The task: find, among 13 crystals that contain niobium, one with a density of states near the Fermi level of 0.16 states/eV per atom, to within 0.04 states/eV per atom. Each candidate is calculated separately with r2SCAN in the unnamed code.

Earlier calculations give the mean nearest-neighbour distance of each candidate:

| candidate | mean nearest-neighbour distance (Å) |
|---|---|
| ZrHfNbN3 (P3m1) | 2.2324 |
| Ta6Nb (C2/m) | 2.8459 |
| Hf2NbVN4 (Cm) | 2.1255 |
| NbMo3CN3 (P3m1) | 2.1816 |
| NbMoN2 (P-6m2) | 2.1951 |
| NbSi3C4 (P3m1) | 1.9181 |
| ZrNbN2 (P-6m2) | 2.2320 |
| Nb8Sn (I4/mmm) | 2.8437 |
| Li2NbF6 (P-31m) | 1.9923 |
| Nb2Mo (I4/mmm) | 2.7765 |
| Ti3NbSi4 (Pmm2) | 2.6639 |
| HfNbAlN3 (P3m1) | 2.1182 |
| TaNb2CN2 (Amm2) | 2.2294 |

We use a trend from earlier results. In crystals that contain niobium, the density of states near the Fermi level is mostly higher when the mean nearest-neighbour distance is larger. First candidate: Nb2Mo. Result: 0.88 states/eV per atom. The result is above the target. Next: a crystal with a smaller mean nearest-neighbour distance, namely ZrHfNbN3 (2.2324 Å). Result: 0.33 states/eV per atom. A straight line through the last two results puts the target at a mean nearest-neighbour distance of about 2.0642 Å. Of the remaining candidates, HfNbAlN3 comes nearest (2.1182 Å). It gives 0.17 states/eV per atom. That matches the target. The search stops here.